To find the pressure giving AgCl (rock salt) a density of 5.78 g/cm³ (tolerance 0.02 g/cm³), a series of PBE calculations was carried out in SIESTA. Runs can be carried out at 0, 1, 2 and 4 GPa, and nowhere in between.

A first run at 1 GPa yields 5.48 g/cm³.
At this stage the result is too low. It is known that pressure raises the density, so the search moved to 2 GPa, which gave 5.59 g/cm³.
A linear estimate from the last two runs puts the target at roughly 3.7 GPa. The closest setting available is 4 GPa, and it gives 5.78 g/cm³.
This meets the target within the tolerance, so the search is complete after three runs.